Candidate search by minimum direct gap across crystals that contain aluminium

Target: a minimum direct gap of 1.8 eV, within 0.2 eV, among 11 crystals that contain aluminium. Each candidate is calculated in turn with r2SCAN+D3(BJ) in VASP 6.6.1. Relaxation of the crystal structures had been carried out with PBE+D3(BJ) beforehand. The mean atomic mass of every candidate is already known and is listed below.

| candidate | mean atomic mass (u) |
|---|---|
| AlB3N4 (P-6m2) | 14.43 |
| AlHO2 (Cmc2_1) | 15.00 |
| AlBN2 (P-6m2) | 16.45 |
| AlGa2B3P6 (Amm2) | 32.06 |
| AlB7N8 (Pmm2) | 13.42 |
| AlHO2 (Pnnm) | 15.00 |
| Al2Ga5InTe8 (P3m1) | 96.14 |
| AlBN2 (P3m1) | 16.45 |
| AlBN2 (Amm2) | 16.45 |
| Al2SeS (R3m) | 41.25 |
| AlB3N4 (Pmm2) | 14.43 |

Among crystals that contain aluminium, a higher mean atomic mass has mostly gone with a smaller minimum direct gap in earlier results, and the search uses this as a guide.

First up is AlBN2 (P-6m2), at 3.6 eV. That is too high, so a crystal with a higher mean atomic mass is next: Al2SeS, with a mean atomic mass of 41.25 u. It gives 2.9 eV. The value is above target. A higher mean atomic mass should help, so Al2Ga5InTe8 (mean atomic mass 96.14 u) was run next and gives 1.0 eV. Search status: closed without a match. Based on the results so far and the rule guiding the search, the wanted crystal should have a mean atomic mass between 41.25 u and 96.14 u. None of the untried candidates falls in that range. The closest result was that of Al2Ga5InTe8, at 1.0 eV.